**Pressure as a handle on the lattice parameter c of GaInSb2 (R3m)**

We look for the pressure at which GaInSb2 (R3m) has a lattice parameter c of 21.788 Å, within 0.020 Å, using PBEsol in VASP. Runs are possible only at the following settings: 0, 1, 2 and 4 GPa.

Starting at 0 GPa, we get 21.937 Å.

Because pressure usually shortens the lattice parameters, a value that is too high calls for 1 GPa next. This run gives 21.796 Å. The result lies within the tolerance, and the search is done after two runs.